Tuning the transverse speed of sound of BAs (zinc blende) by pressure

This study addressed the pressure required for a transverse speed of sound of 4.95 km/s in BAs (zinc blende), within 0.01 km/s. The transverse speed of sound was calculated with PBE using VASP 6.6.1. Only the settings 0, 3, 6, 9 and 12 GPa were available for the calculations.

We started at 6 GPa and obtained 5.00 km/s. The first value was too high. To find the direction of change, a run at 12 GPa was added, yielding 5.03 km/s. Reversing the direction of the last step, a run at 3 GPa gave 4.98 km/s. Drawing a straight line through the last two points gave an estimate of about −2.4 GPa. The nearest available setting was 0 GPa, which gave 4.95 km/s. The result was accordingly accepted as matching the target of 4.95 km/s, and the search was stopped.